Calculations with PBE in VASP 6.6.1 were used to find at which thickness of a hydrogen-capped film with (110) faces the electron affinity of SiC (zinc blende) came to 3.05 eV, within 0.04 eV. At no setting other than 4.7, 7.8, 10.9 and 14 Å was a run possible.

The search began at 10.9 Å, where the calculation gave 3.26 eV. Because the value was too high and the direction of change was not yet known, 7.8 Å was tried next, with a result of 3.03 eV. This was within the tolerance, and the search ended.